The question was which of these 11 crystals of space group P6_3/mmc has a density of 6.590 g/cm³, give or take 0.400 g/cm³. I ran the candidates one by one with LDA in VASP. Here are the candidates with their known mean atomic masses:

```
candidate	mean atomic mass (u)
Re	186.21
CuI	95.22
GaSe	74.35
Mo	95.95
Ti2Sn	71.48
Be	9.01
GaS	50.89
Hf	178.49
As	74.92
Rh	102.91
GaO	42.86
```

For crystals of space group P6_3/mmc, earlier results show a clear trend. A higher mean atomic mass usually means a higher density. So I picked candidates with that in mind. First up was GaO. The result was 5.786 g/cm³. Too low. Next was GaS, with a higher mean atomic mass of 50.89 u. The result was 4.090 g/cm³. The result for GaS moved away from the target, against the rule of thumb. So mean atomic mass isn't all that counts. I carried on with the search. Since the value is too low, a candidate with a higher mean atomic mass is chosen. As (74.92 u) gives 6.843 g/cm³. This one fits, so I stopped here.